**Selecting from films that contain fluorine by ionisation energy**

PBE0@PBE calculations in GPAW, one candidate at a time, are used to find which of 10 films that contain fluorine reaches an ionisation energy of 10.367 eV within 0.300 eV. The calculations use structures previously relaxed with PBE. The band gap of each candidate is known from earlier calculations, as listed below.

| candidate | crystal structure | film | band gap (eV) |
|---|---|---|---|
| SnF2(001) | P4_12_12 | 10.7 Å | 5.09 |
| Ca2BrF3(010) | – | 8 Å, Br at the surface | 4.65 |
| CaCdF4(100) | Pmmn | 3.9 Å | 6.96 |
| Sr2NF(11-20) | R-3m | 7.6 Å | 2.10 |
| Sr2ClF3(11-20) | R3m | 8.3 Å | 7.14 |
| YF3(010) | Pnma | 3.5 Å | 9.84 |
| Ca2HF3(010) | – | 8 Å, H at the surface | 5.46 |
| CsLaNF(11-20) | R3m | 5.8 Å | 2.10 |
| NaBiF4(11-20) | R-3m | 6.2 Å | 5.98 |
| NaYF4(11-20) | R-3m | 7.9 Å | 9.05 |

Earlier results for films that contain fluorine show that a larger band gap mostly goes with a higher ionisation energy, which guides the choice.

First, Ca2HF3(010) is calculated: 6.581 eV. Since the value lies below the target, we turn to NaYF4(11-20), whose band gap is larger at 9.05 eV. It gives 9.918 eV. Joining the last two results by a straight line gives a band gap of about 9.53 eV for the target. YF3(010), with 9.84 eV, is nearest and gives 11.367 eV. The search ends without a match. The results so far and the guiding rule place the wanted band gap between 9.05 eV and 9.84 eV, but no untried candidate falls in this interval. The closest result is that of NaYF4(11-20), at 9.918 eV.